Our target is a minimum direct gap of 8.247 eV, within 0.200 eV, among 11 crystals of space group Cmcm. Candidates are calculated one at a time with GLLB-SC in GPAW. Before the calculations reported here, each structure was relaxed with PBEsol.

For guidance we list the known mean atomic mass of each candidate:

```
candidate  mean atomic mass (u)
K2AuBi                   121.04
Ag2S                      82.60
KAgO2                     44.74
K2AuP                     76.53
Pb2O3                     92.48
Li4ZrO4                   20.33
Sc2InN3                   41.13
InI                      120.86
BiPO4                     50.66
CsCuO                     70.82
MgZr2O5                   35.84
```

In earlier results for crystals of space group Cmcm, candidates with a higher mean atomic mass mostly had a smaller minimum direct gap, so we let the mean atomic mass steer the search.

The first candidate is MgZr2O5, with a minimum direct gap of 7.658 eV.

The value lies below the target, so we move to Li4ZrO4, whose lower mean atomic mass of 20.33 u should help. It gives 8.149 eV.

That result lies within the tolerance, which makes this crystal the one sought. The search took two runs in total.